Screening of crystals that contain indium for a chosen volume per atom

Calculations with AM05 (SIESTA 5.4.2) were run on one candidate after the other to find which of 12 crystals that contain indium has a volume per atom of 26.4 Å³, with a tolerance of 0.5 Å³. Below, the candidates are listed together with their mean atomic mass, which is known beforehand.

| candidate | structure | mean atomic mass (u) |
|---|---|---|
| LiInO | P4/mmm | 45.9 |
| InCu5 | P-62m | 72.1 |
| In5AsP4 | Cm | 77.3 |
| HfInCu2 | Heusler | 105.1 |
| Al2GaInO6 | Cm | 33.5 |
| Ga4InAs2P3 | R3m | 63.6 |
| InAgSn2 | C2/m | 115.0 |
| InCuSeS | I2_12_12_1 | 72.3 |
| Ga3In5Se8 | C2 | 88.4 |
| InAg9SnBi | P3m1 | 117.8 |
| Ga6In2SbAsP6 | Cm | 64.4 |
| ScIn3N4 | P-43m | 55.7 |

The choice of candidates was guided by earlier results for crystals that contain indium, in which those with a higher mean atomic mass mostly show a larger volume per atom.

For InCuSeS, the first candidate, the result is 23.0 Å³. Since the value falls short, a candidate with a higher mean atomic mass comes next. That is Ga3In5Se8 (88.4 u), which gives 26.6 Å³. The search thus ends with this crystal, which meets the target within the tolerance.